Among 11 crystals that contain titanium, the task is to find a crystal whose elastic constant C11 is 420.74 GPa to within 10.00 GPa. The elastic constant C11 is calculated with PET-OMat-S, in UPET 0.3.1, candidate by candidate.

Below is the formation energy of each candidate, taken from earlier calculations.

```json
[
  {"candidate": "TiNbAl2", "structure": "P4/mmm", "formation energy (eV/atom)": -0.36},
  {"candidate": "TiZn", "structure": "CsCl type", "formation energy (eV/atom)": -0.20},
  {"candidate": "TiAlPt2", "structure": "P4/mmm", "formation energy (eV/atom)": -0.96},
  {"candidate": "Ti2VN3", "structure": "I4/mmm", "formation energy (eV/atom)": -1.53},
  {"candidate": "Ti3CrN4", "structure": "P-6m2", "formation energy (eV/atom)": -1.24},
  {"candidate": "TiNbAl2", "structure": "R-3m", "formation energy (eV/atom)": -0.15},
  {"candidate": "ZrTi2NbN4", "structure": "P4/mmm", "formation energy (eV/atom)": -1.54},
  {"candidate": "Hf2Ti2NbN5", "structure": "R3m", "formation energy (eV/atom)": -1.61},
  {"candidate": "Ti2Al5Co", "structure": "P4/mmm", "formation energy (eV/atom)": -0.42},
  {"candidate": "Ti2Ta2VN5", "structure": "P-6m2", "formation energy (eV/atom)": -1.32},
  {"candidate": "Ti8Al2C3N3", "structure": "P3m1", "formation energy (eV/atom)": -1.17}
]
```

Among crystals that contain titanium, a higher formation energy has mostly gone with a lower elastic constant C11 in earlier results. The choice follows this. A first calculation, for Ti2VN3, gives 486.79 GPa. As the value is above the target, Ti3CrN4 is chosen next for its higher formation energy of -1.24 eV/atom. It yields 420.40 GPa. That matches the target of 420.74 GPa within the tolerance, so this is the crystal looked for, found after two runs.